**Which pressure gives Cs2O (R-3m) the minimum direct gap we want**

The target is a minimum direct gap of 2.531 eV for Cs2O (R-3m), within 0.010 eV. I varied the pressure and calculated each setting with PBE in Elk. The crystal structures had been relaxed beforehand with r2SCAN, a different method from the one used here. The settings available to me are 0, 2, 4 and 6 GPa, and nothing in between.

At 0 GPa, the first result is 1.509 eV. My first run sat at the very end of the available settings. Its value came out too low. So the search can only move in one direction. I ran 2 GPa next. The result is 2.153 eV. Drawing a straight line through the last two points puts the target near 3.2 GPa. The nearest setting I can use is 4 GPa. It gives 2.524 eV. This is close enough to 2.531 eV. The search ends after three runs.